## Tuning the entropy at 298 K of CaGaGeH (P3m1) by share of Ge replaced by Sn

The question is at which share of Ge replaced by Sn the entropy at 298 K of CaGaGeH (P3m1) comes to 28.26 J/(K·mol of atoms) to within 0.20 J/(K·mol of atoms). It is answered by calculations with PBEsol in VASP. The protocol allows calculations at 0, 33.3, 66.7 and 100 % and at no intermediate or further settings.

Starting at 0 %, the calculation yields 26.94 J/(K·mol of atoms). Since the result at the extreme setting was already too low, the search continues on the one remaining side with 66.7 %, which gives 29.40 J/(K·mol of atoms). The last two runs, joined by a straight line, place the target at about 36 %. At 33.3 %, the nearest setting available, the result is 28.20 J/(K·mol of atoms). That lies within the tolerance, and no further runs are needed.